Search over biaxial strain in its plane for a target ionisation energy in SnSe2 (single layer)

This search aimed to find the biaxial strain in its plane that brings the ionisation energy of SnSe2 (single layer) to 5.951 eV, within 0.020 eV. All runs used revPBE in GPAW. The possible settings were -1.2, 0, +1.2 and +2.4 %, and runs were restricted to these.

At 0 %, the first calculation gave 6.017 eV. Too high. With only one point the direction was unclear, so we ran a second calculation at +2.4 %, which gave 6.203 eV. From a linear estimate through the last two runs, the target lay at about -0.9 %. We ran the nearest available setting, -1.2 %, and got 5.908 eV. Neither -1.2 % nor 0 % gave a result within the tolerance, although 5.951 eV lay between their results and no setting exists between them. The nearer one was -1.2 %, at 5.908 eV. Interpolating linearly gave roughly -0.7 % for the target.